Which of 14 crystals that contain lead has a mean nearest-neighbour distance of 2.1322 Å, within 0.0300 Å? We calculate the mean nearest-neighbour distance for one candidate at a time, with PBE in Quantum ESPRESSO.

The known values of the mean atomic mass are these:

| candidate | structure | mean atomic mass (u) |
|---|---|---|
| MoPbO3 | cubic perovskite | 70.23 |
| V3Pb | Pm-3n | 90.01 |
| Pd2Pb | P6_3/mmc | 140.01 |
| GePbC2 | P-4m2 | 75.96 |
| Sc5Pb3 | P6_3/mcm | 105.80 |
| TaFeGePbO6 | F-43m | 61.26 |
| HfTiPb2O6 | Fm-3m | 73.68 |
| CaZrNbPbO6 | F-43m | 52.74 |
| ZrSnPb2O6 | P4/mmm | 72.03 |
| Si4PbC5 | R3m | 37.96 |
| GePbBiP | R3m | 129.95 |
| SiPb3 | P6_3mc | 162.42 |
| SnPbBi2 | P3m1 | 185.97 |
| BaPbO3 | Imma | 78.51 |

Earlier results hold a useful hint for crystals that contain lead. Those with a higher mean atomic mass tend to have a larger mean nearest-neighbour distance. So the mean atomic mass guides the search. The first candidate is Si4PbC5. Its mean nearest-neighbour distance comes out as 1.9122 Å. This lies below the target. So we move to a higher mean atomic mass. MoPbO3 has 70.23 u and gives 2.1768 Å. Linear estimate puts the mean atomic mass at about 64.79 u, so TaFeGePbO6 (61.26 u) is next. It gives 2.1145 Å. With this crystal the search is complete.